Which of 9 crystals that contain gallium has a shear modulus of 20.3 GPa, within 2.0 GPa? We calculate the shear modulus for one candidate at a time, with SevenNet-l3i5 in SevenNet 0.13.0. For each candidate, earlier calculations provide the mean nearest-neighbour distance. We list these values below.

```
candidate         mean nearest-neighbour distance (Å)
AlGaCu2O4 (P312)                                 1.90
NbMnGaCo (F-43m)                                 2.59
Al5GaSb3As3 (Pm)                                 2.56
AlGa4InN6 (P3m1)                                 1.97
GaInP2 (P3m1)                                    2.44
AlGaInN3 (P3m1)                                  1.96
AlGa2In2P5 (R3m)                                 2.41
Ga2InBiO6 (R-3)                                  2.04
AlGaO3 (R3c)                                     1.90
```

Among crystals that contain gallium, a larger mean nearest-neighbour distance mostly goes with a lower shear modulus, as earlier results show. This guides our next pick.

The first candidate is AlGa2In2P5. Its shear modulus comes out as 35.4 GPa.

This is too high. So we pick a crystal with a larger mean nearest-neighbour distance: Al5GaSb3As3, with 2.56 Å. It gives 23.1 GPa.

We draw a straight line through the last two points. It predicts the target near a mean nearest-neighbour distance of 2.59 Å. The closest remaining candidate is NbMnGaCo (2.59 Å). Its result is 17.6 GPa.

Compare the remaining candidates with the range from 2.56 Å to 2.59 Å. The results so far and the search rule put the wanted mean nearest-neighbour distance inside this range. No untried candidate lies inside it. The search therefore ends without a result. Of the crystals computed, NbMnGaCo gives the closest value, 17.6 GPa.